### Selecting crystals with the zinc-blende structure by their minimum direct gap

Calculations with PBEsol0 in PySCF were used to find which of 10 crystals with the zinc-blende structure has a minimum direct gap of 3.0 eV, within 0.1 eV. We calculated one candidate at a time. Before these calculations, the structures were relaxed with PBEsol, which is a different method. The following table lists the mean atomic mass, which is known for every candidate.

```
candidate  mean atomic mass (u)
GaP                       50.35
InSb                     118.29
ZnS                       48.72
SiC                       20.05
ZnTe                      96.49
SiGe                      50.36
ZnO                       40.69
CdTe                     120.00
GaAs                      72.32
InP                       72.90
```

For crystals with the zinc-blende structure, earlier results indicate that the minimum direct gap is mostly smaller where the mean atomic mass is higher. The choice of candidates follows this trend.

The first candidate was SiC, with a minimum direct gap of 6.5 eV. The value was too high. The next candidate, ZnTe, has a higher mean atomic mass of 96.49 u, and it gave 2.7 eV. With the result below the target, we turned to InP, whose mean atomic mass of 72.90 u is lower. It yielded 1.9 eV. Contrary to the rule of thumb, InP moved the result away from the target. Factors other than the mean atomic mass must also play a part. With the result below the target, we turned to GaP, whose mean atomic mass of 50.35 u is lower. It yielded 3.4 eV. A linear estimate based on the last two results points to a mean atomic mass of about 56.36 u. The next candidate was therefore SiGe, at 50.36 u, which gave 3.0 eV. It is therefore the crystal that was looked for. The search required five runs.